The target is a minimum direct gap of 3.10 eV for InPO4 (Pnma), within 0.01 eV. The setting to vary is the strain along [010] under uniaxial stress. Each run uses PBEsol in VASP 6.6.1. We can run the calculation at -2.4, -1.2, 0, +1.2 and +2.4 % only.

First run: 0 %. Result: 3.04 eV. The value is below the target. The direction is not yet known. A second run at +1.2 % gives 2.97 eV.

Draw a straight line through the last two results. It meets the target near −1.0 %. So the next run is at −1.2 %, which gives 3.10 eV. This meets the target 3.10 eV. No further runs are needed.